# The volume per atom of crystals that contain titanium: a targeted search

The question addressed here is which of 13 crystals that contain titanium reaches a volume per atom of 11.08 Å³, allowing a deviation of 0.60 Å³. Candidates were calculated singly with PBEsol in VASP.

The table below lists the mean atomic mass of each candidate, which is already known.

| candidate | structure | mean atomic mass (u) |
|---|---|---|
| ZrTiCN | P4/mmm | 41 |
| SrTiMnSe4 | Imma | 72 |
| NaLaTi2S6 | P4/mmm | 45 |
| La2Ti3NiO10 | I-4m2 | 40 |
| Ti2AlRu | P4/mmm | 56 |
| TiPdGe2 | Pmn2_1 | 75 |
| TiZnO3 | R3c | 32 |
| TiTa2Al9 | C2/m | 54 |
| TiCdBi2 | R3m | 145 |
| TiFe2Sn | Heusler | 70 |
| TiSiO4 | Pmmm | 23 |
| Ba3Ti2SnO9 | Cmmm | 51 |
| TiCu9Pt2 | P4/mmm | 84 |

In earlier results for crystals that contain titanium, crystals with a higher mean atomic mass have mostly shown a larger volume per atom. This observation is used to choose among the candidates. The first candidate is SrTiMnSe4, whose volume per atom comes out as 25.02 Å³. The value lies above the target. TiSiO4, whose mean atomic mass is lower at 23 u, is therefore calculated next and gives 9.18 Å³. Linear estimate from the last two points: target at a mean atomic mass of about 29 u. Closest remaining candidate: TiZnO3, at 32 u. Result: 10.22 Å³. Linear estimate from the last two results: a mean atomic mass of about 39 u. The closest remaining candidate is La2Ti3NiO10, at 40 u. It gives 11.56 Å³. This crystal meets the target within the tolerance and is the one sought.